## Biaxial strain in the (001) plane required for a given band gap of V2AuSbO7 (C2)

The aim is to find the biaxial strain in the (001) plane at which the band gap of V2AuSbO7 (C2) reaches 1.88 eV, within 0.01 eV. This is determined by calculations with LDA+U in SIESTA 5.4.2. All structures were relaxed beforehand with PBEsol, and these geometries were kept for the present calculations. No settings other than -1.5, 0, +1.5 and +3 % are accessible in the calculations.

An initial calculation at +3 % resulted in 2.10 eV.
The first run was made at the extreme end of the available settings, and its result was too high. Only settings on one side therefore remain, and +1.5 % was taken next. It gave 2.04 eV.
A straight line through the last two runs reaches the target at about -2.5 %. The nearest available setting, -1.5 %, gave 1.88 eV.
The target of 1.88 eV is thereby met within the tolerance, and the search was stopped.